Crystals that contain sulfur: selection of a candidate by minimum direct gap

Among 9 crystals that contain sulfur, one with a minimum direct gap within 0.20 eV of 5.81 eV is sought. Calculations are performed with evGW@r2SCAN in VASP for a single candidate at a time. The calculations were performed on structures that had been relaxed with HSE06 beforehand. For all candidates, the mean atomic mass is available in advance, as shown below.

| candidate | structure | mean atomic mass (u) |
|---|---|---|
| CaAg2S2 | P-3m1 | 64.0 |
| MgS | NiAs type | 28.2 |
| GeS2 | P4_12_12 | 45.6 |
| ZnS | P6_3mc | 48.7 |
| ZnS | zinc blende | 48.7 |
| MgS | zinc blende | 28.2 |
| LiGaS2 | I-42d | 35.2 |
| MgS | rock salt | 28.2 |
| GaAuS2 | I-42d | 82.7 |

For crystals that contain sulfur, earlier results indicate that the minimum direct gap is mostly smaller where the mean atomic mass is higher. This trend is used to choose the next candidate.

The first calculation, for LiGaS2, gives 5.39 eV. This is too low, so a crystal with a lower mean atomic mass is taken next. The choice is MgS (NiAs type), with a mean atomic mass of 28.2 u, and it gives 5.88 eV. It is thus the crystal that was sought, and the search ends here.